This example shows how to search for the biaxial strain in the (100) plane that brings the minimum direct gap of Cu2CN2 (I4/mmm) to 3.17 eV, within 0.01 eV. Each run is a B3LYP calculation in Quantum ESPRESSO. The crystal structures used here had already been relaxed with PBEsol, which is a different method. Each calculation has to use one of the settings listed here: -2.25, -1.5, -0.75 and 0 %.

The first run, at 0 %, gives 3.40 eV. Our first run sat at one end of the range of settings, and the value it gave was too high. The only way forward is towards the other end, so we try -1.5 % next and obtain 3.26 eV.

Using a linear estimate based on the last two runs, the target should lie at about -2.46 %. We try -2.25 %, the nearest available setting, which gives 3.17 eV. This is within the tolerance, so the search ends here.